We search 12 crystals that contain lanthanum for a volume per atom of 16.0 Å³, within 0.8 Å³. Candidates are calculated one by one with r2SCAN in VASP. The mean atomic mass is already known for each candidate.

```
candidate           structure  mean atomic mass (u)
LaAlHg2               Heusler                141.77
La5Pb3               P6_3/mcm                164.52
La2Zn6GeSn2              Amm2                 89.10
La2C2BrN4Cl               P-1                 47.32
LaCe2Ir9                  R3m                179.09
NaLaHf2O6                Amm2                 61.49
LaLu2ScS6              Pmn2_1                 72.62
Ba2LaSbO6               Fm-3m                 63.13
LaAgO3       cubic perovskite                 58.96
La2MgInAg4             P4/mmm                106.05
La3Tl              Cu3Au type                155.28
LaFe3B4O12                R32                 27.08
```

For crystals that contain lanthanum, earlier results show that a higher mean atomic mass mostly goes with a larger volume per atom. This guides the choice. We start with NaLaHf2O6, which gives 13.6 Å³. Since the value is too low, the next candidate has a higher mean atomic mass. That is LaLu2ScS6, with 72.62 u. Its result is 22.9 Å³. A linear estimate from the last two points gives a mean atomic mass of about 64.36 u. Of those left, Ba2LaSbO6 comes nearest, with 63.13 u. It gives 16.2 Å³. This crystal fits. No further candidate is needed.